### Candidates among crystals that contain indium for a wanted Drude plasma energy

The question was which of these 11 crystals that contain indium has a Drude plasma energy of 7.31 eV, give or take 0.20 eV. I ran the candidates one by one with PBE in VASP 6.6.1.

From earlier calculations, the candidates have the following volumes per atom.

| candidate | volume per atom (Å³) |
|---|---|
| In2Ag (R-3m) | 23.8 |
| InMo (CsCl type) | 18.2 |
| In2Au (antifluorite) | 25.0 |
| Mn3InC (Pm-3m) | 12.3 |
| TaInCoRu (P4mm) | 15.7 |
| In2Cd (antifluorite) | 28.7 |
| TaIn3 (Fm-3m) | 23.0 |
| TaInS2 (P-6m2) | 21.5 |
| ScInNi2 (Heusler) | 15.5 |
| TaIn (CsCl type) | 19.7 |
| YInAu2 (Heusler) | 21.5 |

Earlier results help here. For crystals that contain indium, those with a larger volume per atom mostly show a higher Drude plasma energy. So the volume per atom guides the search.

First up was TaInCoRu. The result was 2.77 eV.

That falls short. A crystal with a larger volume per atom should help, so I ran In2Au, whose volume per atom is 25.0 Å³. It gave 7.10 eV.

That is too low, so I picked a crystal with a larger volume per atom: In2Cd, at 28.7 Å³. It gave 7.28 eV.

That matches 7.31 eV within the tolerance. This is the one. It took three runs.